Question: which of 9 crystals of three elements reaches an electronic permittivity of 4.2, within 0.1? Candidates are taken one by one and calculated with PBEsol in the unnamed plane-wave code. These values rest on structures relaxed earlier with PBE.

The band gap of each candidate is known from earlier calculations:

| candidate | band gap (eV) |
|---|---|
| AlCuS2 (I-42d) | 1.6 |
| PbSb2O6 (P-31m) | 1.9 |
| SrSb2O6 (P-31m) | 2.7 |
| CaSb2O6 (P-31m) | 2.6 |
| HfTi3O8 (P-4m2) | 2.4 |
| PbTiO3 (P4mm) | 1.9 |
| ZrSiO4 (I4_1/amd) | 4.5 |
| Zr3HfO8 (P-4m2) | 4.1 |
| PbZrO3 (P4mm) | 2.1 |

For crystals of three elements, earlier results suggest that band gap and electronic permittivity move in opposite directions: a larger band gap usually means a lower electronic permittivity. This is how the candidates are chosen. The search begins with PbSb2O6, whose electronic permittivity is 4.6. Too high, so a larger band gap is wanted next. PbZrO3, with 2.1 eV, gives 6.1. The result for PbZrO3 moved away from the target, against the rule of thumb. So band gap alone does not settle it, and the search goes on. Since the value lies above the target, we take Zr3HfO8, whose band gap is larger at 4.1 eV. Its result is 5.5. That is above the target, so the next candidate has a larger band gap: ZrSiO4, at 4.5 eV. It gives 4.2. That matches the target 4.2 within the tolerance, and the search ends after four runs.